Search among crystals of two elements for a set effective hole mass

Using VASP with PBEsol, candidates among 10 crystals of two elements are calculated one by one until one has an effective hole mass of 0.503 mₑ, within 0.070 mₑ. Known band gap values for the candidates, from earlier calculations:

| candidate | structure | band gap (eV) |
|---|---|---|
| GeC | zinc blende | 1.526 |
| K2S3 | Cmc2_1 | 1.243 |
| MgSe | zinc blende | 2.523 |
| ZnSe | zinc blende | 1.233 |
| TaN | I4_1md | 0.542 |
| BaSe | CsCl type | 1.107 |
| CdSe | zinc blende | 0.475 |
| GeC | wurtzite | 2.274 |
| V2O5 | C2/c | 1.264 |
| OsSb2 | Pnnm | 0.310 |

Earlier results for crystals of two elements show that those with a larger band gap mostly have a larger effective hole mass. This guides the choice. Starting with ZnSe, the effective hole mass comes out at 0.217 mₑ. To bring the value up, GeC (zinc blende) is chosen (band gap 1.526 eV, larger). Result: 0.339 mₑ. The result is below target. Next comes GeC (wurtzite), whose band gap is larger at 2.274 eV, and it gives 0.464 mₑ. It meets the target of 0.503 mₑ. This is the crystal sought.